## Choosing the share of Zr replaced by Hf that gives La4Zr3O12 (R-3) a wanted volume per atom

The question here is at which share of Zr replaced by Hf the volume per atom of La4Zr3O12 (R-3) reaches 13.981 Å³, within 0.020 Å³, and we answer it with MACE-MPA-0 calculations in MACE. Keep in mind, though, that runs are possible at 0, 33.3, 66.7 and 100 % and nowhere in between.

We start at 100 %, which gives 13.781 Å³. An extreme setting was tried first, and its value is too low. The search therefore moves to the remaining side, starting with 66.7 %, which yields 13.899 Å³. A straight line through the last two runs reaches the target at about 44 %. The nearest setting we can use is 33.3 %, and it gives 13.984 Å³. That result is within the tolerance, and the search ends.